### The biaxial strain in the (0001) plane required for a target density of HfRhGe (P-62m)

Calculations with PBEsol in GPAW are used to find the biaxial strain in the (0001) plane that brings the density of HfRhGe (P-62m) to 11.99 g/cm³, within 0.02 g/cm³. Calculations are available only at the following settings: -2, -1, 0, +1 and +2 %.

A first run is made at 0 %. It gives 12.16 g/cm³. The result is too high, and because stretching a crystal usually lowers its density, the next setting is +1 %. It yields 12.07 g/cm³.

A straight line through the two latest runs gives about +1.9 %. Rounded to the nearest setting, +2 %, the run yields 11.99 g/cm³. The value falls inside the tolerance around the target, 11.99 g/cm³, and the search ends.